# Crystals that contain cadmium with a specified density

Among 8 crystals that contain cadmium, a crystal is sought whose density is 5.561 g/cm³ ± 0.100 g/cm³. Candidates are calculated one by one with PBEsol in VASP. The mean atomic mass of each candidate, known beforehand, is given in the table.

```
candidate              mean atomic mass (u)
Cd2Pb2SeS3 (P3m1)                    101.80
Mg2Cd2SeS3 (Amm2)                     56.07
Cd2SnPb5Te6Se2 (Fmmm)                143.94
ZnCd3TeSe2S (Amm2)                    90.03
LaGaCd (P-6m2)                       107.01
Zn8Cd2TeSeS8 (Pm)                     60.55
Cd2Hg4Te3S3 (P3m1)                   125.51
MgCdSi2As4 (I-4)                      61.57
```

Earlier results for crystals that contain cadmium show that those with a higher mean atomic mass mostly have a higher density. This guides the choice of the next candidate. The first run, on Mg2Cd2SeS3, yields 3.808 g/cm³. Since the value lies below the target, ZnCd3TeSe2S is chosen for its higher mean atomic mass of 90.03 u. It yields 5.495 g/cm³. This crystal is the one sought, and the search ends after two runs.